The strain along [0001] under uniaxial stress at which MnFeNi (P3m1) attains a prescribed density

We search for the strain along [0001] under uniaxial stress that gives MnFeNi (P3m1) a density of 9.195 g/cm³ within 0.009 g/cm³. The density is calculated with PBEsol in GPAW 26.7.0. Only the settings -2.25, -1.5, -0.75 and 0 % are available for calculation.

Starting at 0 %, the result is 9.135 g/cm³. The search has so far given a value that is too low. We used the fact that stretching a crystal usually lowers its density to choose the next setting. That setting is −1.5 %. The result is 9.221 g/cm³.

From a straight line through the last two results, the target lies at about −1.05 %. The next run is at −0.75 % and gives 9.178 g/cm³. The search ends without a setting that meets the tolerance. The two neighbouring settings −1.5 % and −0.75 % bracket the target of 9.195 g/cm³. Their results both lie outside the tolerance. The closest result is 9.178 g/cm³, obtained with −0.75 %. Interpolating linearly between them gives about −1.05 %.